Which of 11 crystals of space group Cm that contain tellurium has a volume per atom of 27.593 Å³, within 0.200 Å³? To find out, we calculate the volume per atom with PBEsol in GPAW 26.7.0, one candidate at a time.

Here is the known mean atomic mass for each candidate:

| candidate | mean atomic mass (u) |
|---|---|
| SnPbTeSe | 133 |
| Mg2Cd6TeSe4S3 | 79 |
| AlGa3Te2S4 | 62 |
| Ge2Sb2Te3Se2 | 103 |
| Ge2Bi2Te3SeS | 117 |
| Ge5Te4S | 91 |
| Cd4TeS3 | 84 |
| CdHg2Te3 | 149 |
| Zn4TeS3 | 61 |
| AlGa2In3Te6 | 106 |
| ScNbGe2Te8 | 109 |

The choice is guided by a pattern seen earlier in crystals of space group Cm that contain tellurium. Those whose mean atomic mass is higher mostly have a larger volume per atom.

Ge5Te4S goes first, and its volume per atom comes out at 24.652 Å³. The value lies below the target. A crystal with a higher mean atomic mass should help, so ScNbGe2Te8 (109 u) is next, giving 27.547 Å³. That settles it: this crystal is the one we were after.